The aim here is to identify, among 13 crystals of two elements, a crystal whose band gap equals 1.9 eV within 0.2 eV. Candidates are calculated one after another with HSE03 in VASP 6.6.1. Relaxation of the crystal structures was carried out in advance with PBEsol. The mean atomic mass of each candidate, already known, is listed in the following table.

<table>
<tr><th>candidate</th><th>structure</th><th>mean atomic mass (u)</th></tr>
<tr><td>AlMo3</td><td>Fm-3m</td><td>78.7</td></tr>
<tr><td>Cu2O</td><td>Pn-3m</td><td>47.7</td></tr>
<tr><td>MgO</td><td>P6_3/mmc</td><td>20.2</td></tr>
<tr><td>AuBr</td><td>rock salt</td><td>138.4</td></tr>
<tr><td>HgS</td><td>zinc blende</td><td>116.3</td></tr>
<tr><td>SiGe</td><td>Imm2</td><td>50.4</td></tr>
<tr><td>FeP</td><td>I4/mmm</td><td>43.4</td></tr>
<tr><td>TiS2</td><td>I-42d</td><td>37.3</td></tr>
<tr><td>TiO2</td><td>Pnma</td><td>26.6</td></tr>
<tr><td>SnO2</td><td>P4_2/nmc</td><td>50.2</td></tr>
<tr><td>CdO</td><td>zinc blende</td><td>64.2</td></tr>
<tr><td>In2O3</td><td>R-3c</td><td>55.5</td></tr>
<tr><td>GaN</td><td>wurtzite</td><td>41.9</td></tr>
</table>

For crystals of two elements, earlier results suggest that a higher mean atomic mass usually accompanies a smaller band gap, and the candidates are chosen with this in mind.

1. The first calculation, for SiGe, gives a band gap of 0.8 eV.
2. Since the value falls short of the target, the next candidate should have a lower mean atomic mass. The choice falls on TiO2 (26.6 u), which gives 4.4 eV.
3. A straight line through the preceding two results meets the target at a mean atomic mass of approximately 43.1 u. The candidate closest to this is FeP, with 43.4 u, and it yields 0.0 eV.
4. A straight line through the last two results places the target at a mean atomic mass of about 36.1 u. Of the remaining candidates, TiS2 comes closest, with 37.3 u, and gives 2.0 eV.

The result matches the target of 1.9 eV, so this crystal is the one sought.